What we want is the pressure at which ZrO2 (fluorite) has a minimum direct gap of 5.337 eV, give or take 0.009 eV. To find it, we run G0W0@LDA calculations in ABINIT 10.8.3. Just so it's clear where the structures come from, they had been relaxed with PBE beforehand, not with the method used for these values. Before guessing, remember that the setting can only be 0, 2.5, 5, 7.5 and 10 GPa, because those are the runs we are able to do.

Starting with 0 GPa, the result is 5.222 eV. Look at where we started: an end of the range, and the value was already too low. Only one direction is left, so we go to 5 GPa, which gives 5.313 eV. We moved toward the target but fell short. Continuing in the same direction to 7.5 GPa gives 5.356 eV. Between 5 GPa and 7.5 GPa the result crosses 5.337 eV, but those are neighbouring settings and neither lands within the tolerance. We stop here. The best we have is 7.5 GPa, giving 5.356 eV, and a linear estimate puts the crossing at about 6.4 GPa.